At what pressure does the volume per atom of ZrWSi2 (Pmmm) reach 15.5 Å³, within 0.1 Å³? Calculations with PET-OMat-S in UPET answer the question. The calculations could be run only at 0, 3, 6 and 9 GPa.

The search begins at 0 GPa, which gives 16.3 Å³. The value stands too high at this point. Because pressure lowers the volume per atom, the right move is clear. The search goes to 3 GPa. There it finds 16.0 Å³. A linear estimate from the last two runs puts the target near 8.0 GPa. We run at 9 GPa, the nearest setting. The result is 15.4 Å³. With 15.4 Å³ at 9 GPa, the target of 15.5 Å³ is met. Three runs were needed in all.